The question here is at which biaxial strain in the (001) plane the minimum direct gap of Si (diamond) comes to 2.36 eV, to within 0.01 eV. Calculations with PBE in VASP are used to find it. For this question, results are available only for -3.6, -2.4, -1.2 and 0 %.

The first run, at 0 %, gives 2.56 eV. Too high at the first, end-of-range setting. That leaves settings on one side only. The next, -2.4 %, gives 2.42 eV.

If we draw a straight line through the last two results, it meets the target near -3.4 %. We therefore run at -3.6 %, the closest available setting, and obtain 2.36 eV. With this, the target of 2.36 eV is met within the tolerance, and we stop.